The aim is to find which of 14 crystals of four elements has an effective hole mass of 0.79 mₑ, to within 0.07 mₑ. The effective hole mass is calculated for one candidate at a time with r2SCAN in GPAW. The crystal structures were relaxed beforehand with PBEsol.

For reference, the table below lists the minimum direct gap of every candidate from previous calculations.

| candidate | minimum direct gap (eV) |
|---|---|
| CuTeCN (R3m) | 1.771 |
| MgCd3Se2S2 (Cm) | 1.548 |
| Na2SnTeO6 (R-3) | 1.772 |
| ScAlInN3 (P3m1) | 2.733 |
| AlGa2As2P (I-4m2) | 1.842 |
| Sr2HfSnO6 (P4/m) | 4.787 |
| MgCd3Te2Se2 (Pm) | 1.000 |
| NaLiHgTe2 (P-4m2) | 0.811 |
| TiSnPb2O6 (R3m) | 3.136 |
| Zn2CdHgSe4 (P3m1) | 0.678 |
| CaCdC2O6 (R-3) | 5.080 |
| TaCu3As2I2 (Cmm2) | 0.978 |
| Ga2AgAuS4 (P222_1) | 0.883 |
| AlGa2InSb4 (Pm) | 0.690 |

Earlier results for crystals of four elements show that those with a larger minimum direct gap mostly have a larger effective hole mass, which guides the choice of candidate.

The first candidate is NaLiHgTe2, with an effective hole mass of 0.30 mₑ. Too low, so MgCd3Se2S2 is chosen next for its larger minimum direct gap of 1.548 eV. Its result is 0.36 mₑ. Since this lies below the target, the next candidate is AlGa2As2P, with a larger minimum direct gap of 1.842 eV. It gives 0.21 mₑ. For AlGa2As2P the result moves away from the target, which shows that the minimum direct gap does not decide everything. As the result is too low, the search moves to a larger minimum direct gap, choosing ScAlInN3 (2.733 eV). This gives 0.71 mₑ. A straight line through the last two results puts the target at a minimum direct gap of about 2.876 eV. Of the candidates left, TiSnPb2O6 comes nearest (3.136 eV), and it gives 0.75 mₑ. That matches the target of 0.79 mₑ, and the search stops after five runs.